## Identification of a crystal with a target volume per atom among crystals of space group R-3m

Calculations with PET-MAD-S 1.6 in UPET 0.3.1 are used to search 8 crystals of space group R-3m for one with a volume per atom of 14.17 Å³, within 0.40 Å³. Only one candidate is calculated at a time. The following table gives the known mean atomic mass of every candidate.

| candidate | mean atomic mass (u) |
|---|---|
| Mg3ZnSe4 | 56.77 |
| Ge2Sn2Se3S | 81.46 |
| HfZnN2 | 67.97 |
| ZrV3C4 | 36.51 |
| Al4GaN5 | 24.77 |
| TiNbC2 | 41.20 |
| PtRu | 148.07 |
| Ta6NbC7 | 90.19 |

For crystals of space group R-3m, earlier results indicate that the volume per atom is mostly larger where the mean atomic mass is higher. This trend is used in choosing the next candidate. The first candidate is TiNbC2, and its volume per atom is found to be 10.73 Å³. Since the result falls short of the target, the next candidate should have a higher mean atomic mass. HfZnN2 is chosen (67.97 u), and 10.99 Å³ is obtained. A value below the target calls for a crystal with a higher mean atomic mass. The choice falls on Ta6NbC7 (90.19 u), which yields 11.13 Å³. The value lies below the target. A candidate with a higher mean atomic mass is therefore needed, and PtRu, with 148.07 u, is calculated, giving 14.30 Å³. This crystal is therefore the one sought, and the search is ended.